# Adjusting the biaxial strain in the (001) plane to reach a required volume per atom of Pt6Si2Ge (Fmmm)

The question is at which biaxial strain in the (001) plane the volume per atom of Pt6Si2Ge (Fmmm) reaches 15.59 Å³, within 0.02 Å³. This is answered by calculations with PBEsol in SIESTA. Runs can only be performed at the following settings: -0.8, 0, +0.8 and +1.6 %.

At +1.6 %, a value of 16.09 Å³ is obtained. The value so far is too high. Since stretching a crystal usually gives it more volume, the next run uses 0 %, which gives 15.74 Å³.

A linear estimate from the last two runs puts the target at about −0.69 %. The closest setting available, −0.8 %, was used and gives 15.60 Å³. The target is reached at −0.8 %, where 15.60 Å³ is obtained. This took three runs.